**Selecting from films with (10-10) faces by ionisation energy**

Find which of 11 films with (10-10) faces has an ionisation energy within 0.10 eV of 8.40 eV. Each candidate is calculated in turn, using PBE0@PBE in GPAW 26.7.0. Before these calculations, the structures were relaxed with PBE. We begin with the band gap of each candidate, known from earlier calculations.

```
candidate       crystal structure                     film  band gap (eV)
GaN(10-10)               wurtzite                    5.6 Å           3.62
ZnS(10-10)                 P6_3mc                   11.1 Å           2.75
Zn3CdO4(10-10)                  –  11 Å, Cd at the surface           2.62
NaSrP(10-10)                P-62m                   20.0 Å           1.87
MgZnSe2(10-10)             P6_3mc                    3.6 Å           4.21
Ca2PbF6(10-10)              P-3m1                   10.4 Å           6.82
C(10-10)                 P6_3/mmc          4.4 Å, H-capped           4.10
AlGa5N6(10-10)               P31m                    9.6 Å           3.87
ZnTe(10-10)              wurtzite                    3.8 Å           3.66
CdS(10-10)               wurtzite                   10.9 Å           3.03
MgTe(10-10)                P6_3mc                    8.0 Å           3.44
```

In earlier results for films with (10-10) faces, the band gap and ionisation energy mostly rise together, a larger band gap going with a higher ionisation energy. This shapes the choice.

Candidate 1 is MgTe(10-10), with an ionisation energy of 6.51 eV. The result is too low, so a crystal with a larger band gap comes next: MgZnSe2(10-10), with a band gap of 4.21 eV. It gives 7.07 eV. The value is too low. Moving to a larger band gap, Ca2PbF6(10-10) (6.82 eV) gives 8.34 eV. That matches the target within the tolerance, and the search is complete after three runs.